The task is to find, among 9 crystals of space group I4mm that contain silicon, one with a basal-plane product of resistivity and mean free path of 19.153 ×10⁻¹⁶ Ω m², within 0.400 ×10⁻¹⁶ Ω m². Candidates are calculated one after another with PBEsol in VASP. The volume per atom of each candidate is known from earlier calculations and is listed in the table below.

| candidate | volume per atom (Å³) |
|---|---|
| TiTaNbSi3 | 16.397 |
| Ta2VSiC2 | 13.005 |
| ScIrSi3 | 16.081 |
| NaIrSi3 | 16.666 |
| LaRhSi3 | 17.605 |
| Ta2NbSiC2 | 13.805 |
| WSiGe | 14.142 |
| HfTaNbSi3 | 17.201 |
| CaIrSi3 | 17.138 |

Earlier results for crystals of space group I4mm that contain silicon show that those with a larger volume per atom mostly have a smaller basal-plane product of resistivity and mean free path, and we use this to guide the choice.

Starting with CaIrSi3, we obtain 17.253 ×10⁻¹⁶ Ω m². The value is too low. TiTaNbSi3, whose volume per atom is smaller at 16.397 Å³, comes next and gives 10.247 ×10⁻¹⁶ Ω m². TiTaNbSi3 does not follow the rule of thumb, since its result lies further from the target. So the volume per atom is not all that counts, and the search continues. Since the result is below the target, the next candidate should have a smaller volume per atom. We choose ScIrSi3 (16.081 Å³), which gives 19.106 ×10⁻¹⁶ Ω m². This matches the target of 19.153 ×10⁻¹⁶ Ω m² within the tolerance, so this crystal is the one we were looking for, found after three runs.